This search covers 10 crystals of space group I4/mcm. The target is a mean nearest-neighbour distance of 2.10 Å, within 0.03 Å. We run PET-OMat-S in UPET for one candidate at a time. We already know the mean atomic mass of all candidates. The table gives it.

| candidate | mean atomic mass (u) |
|---|---|
| Nb5Ge3 | 85.3 |
| CuAgI2 | 106.3 |
| Ta5Ge3 | 140.3 |
| MnGe2 | 66.7 |
| PtPb2 | 203.2 |
| V5Ge3 | 59.1 |
| MnSi2 | 37.0 |
| Fe5SnB2 | 52.4 |
| KSn2Br5 | 84.5 |
| SrRuO3 | 47.3 |

Which candidate comes next? For crystals of space group I4/mcm, earlier results help. A higher mean atomic mass there mostly means a larger mean nearest-neighbour distance. Candidate 1 is Ta5Ge3. We get a mean nearest-neighbour distance of 2.64 Å. The result is too high, so we go to a lower mean atomic mass. The next candidate is Fe5SnB2 (mean atomic mass 52.4 u). We get 2.13 Å. The search ends here, after two runs. This is the crystal we looked for.